### Finding the strain along [001] under uniaxial stress that gives Ta3Nb5N8 (Imm2) a target transverse strain

Target: a transverse strain of 0.33 % for Ta3Nb5N8 (Imm2), within 0.07 %. Setting varied: strain along [001] under uniaxial stress. Each run is calculated with PET-OMAD-S in UPET 0.3.1. Only the settings -2.4, -1.2, +1.2 and +2.4 % are supported for runs.

At +2.4 %, the first run yields −0.64 %.

The result is too low, and because a crystal that is stretched in one direction usually shrinks across it, the search moves to +1.2 %. This run gives −0.32 %.

The linear estimate from the last two runs is about −1.2 %. The run at −1.2 %, the closest available setting, gives 0.33 %.

With this result inside the tolerance, the workflow finishes after three runs.